The goal is a minimum direct gap of 6.508 eV, within 0.200 eV, and the candidates are 10 crystals of three elements. Calculations with HSE06 in VASP are done for one candidate at a time. All calculations used structures that had been relaxed beforehand with PBE.

Below is a table of the candidates and their known mean atomic mass.

```
candidate          mean atomic mass (u)
HfSi2O6 (C2/c)                       37
ZrSi3O8 (C222)                       25
Zn5Te3Se2 (I-4m2)                    87
Ba2SO (P3m1)                         81
Si5GeC6 (P3m1)                       24
CsFeTe2 (C2/c)                      111
Si5SnC6 (Pm)                         28
Mg3CdO4 (Pm-3m)                      31
AlGaO3 (R-3)                         29
CaCO3 (R3m)                          20
```

The selection is guided by a trend seen in earlier results for crystals of three elements: a higher mean atomic mass mostly comes with a smaller minimum direct gap.

Starting with Mg3CdO4, the calculated minimum direct gap is 4.488 eV. That is too low. A candidate with a lower mean atomic mass is needed, so CaCO3 (20 u) comes next and gives 6.412 eV. With this result, the search for a crystal near 6.508 eV is complete.